### Finding the number of layers that gives SnO (P4/nmm) the wanted electron affinity

Using r2SCAN+rVV10 in VASP, I search for the number of layers at which the electron affinity of SnO (P4/nmm) equals 3.8 eV, within 0.1 eV. The crystal structures used here had already been relaxed with r2SCAN+D3(BJ). I can only run the calculation at the following settings: 1, 2, 3 and 4 layers.

I begin at 2 layers, which gives 3.5 eV.
The value is too low. With only one run I cannot tell in which direction to move, so I try 3 layers next and obtain 3.8 eV.
With this I have reached 3.8 eV within the tolerance, after two runs in all.